At which biaxial strain in the (0001) plane does the density of ZnO (wurtzite) come to 5.704 g/cm³, within 0.009 g/cm³? This question is addressed by Tersoff calculations performed with LAMMPS. No settings other than -0.75, 0, +0.75 and +1.5 % were included in the calculations.

At 0 %, the first run returns 5.730 g/cm³.

The present value is too high. Because stretching a crystal usually lowers its density, the appropriate next setting is +0.75 %, and this yields 5.687 g/cm³.

The search terminates without success. The settings 0 % and +0.75 %, which are neighbours in the available range, bracket 5.704 g/cm³ without either meeting the tolerance. Of these, +0.75 % comes closest, with 5.687 g/cm³, and linear interpolation suggests approximately +0.45 %.